Among 13 crystals of space group P4/mmm, we look for a maximum zone-centre phonon frequency without LO shift of 257 cm⁻¹, allowing 20 cm⁻¹. Candidates are calculated one after another with PBE in VASP.

We start from the volume per atom of the candidates, as found in earlier calculations.

```
candidate	volume per atom (Å³)
Cs2AgSbI6	45.6
In3Ni	21.5
NbMo	17.2
Sr2TiPbO6	14.0
GaInS2	20.9
Al2CuAg	15.3
SnPbSeS	27.5
Ba2TiTaO6	13.7
RbLaZr2O6	14.5
TiTaRu2	15.3
LiInO2	10.6
GaInTeSe	26.6
TiNbSi2	16.8
```

Among crystals of space group P4/mmm, a larger volume per atom has mostly gone with a lower maximum zone-centre phonon frequency without LO shift in earlier results. We use this to pick candidates.

We start with GaInS2, which gives 231 cm⁻¹. The value is too low, and NbMo, having a smaller volume per atom of 17.2 Å³, is therefore examined. It gives 247 cm⁻¹. With this result the crystal meets the target of 257 cm⁻¹, and we stop after two runs.